Calculations at the r2SCAN level in VASP were used to locate the share of S replaced by Se at which HfS2 (single layer) attains an electron affinity of 5.740 eV, to within 0.020 eV. All calculations were carried out on structures that had been relaxed beforehand using PBEsol. Runs can be carried out only at 0, 16.7, 83.3 and 100 %, with no intermediate settings.

Starting at 0 %, we obtain 5.810 eV. With the first run placed at one end of the range of settings and its result too high, all remaining candidates lie on a single side. Among them, 16.7 % comes next, and it gives 5.731 eV. With this result inside the tolerance, the search stops, having taken two runs in total. Interpolation between the runs places the setting for exactly 5.740 eV at roughly 14.8 %.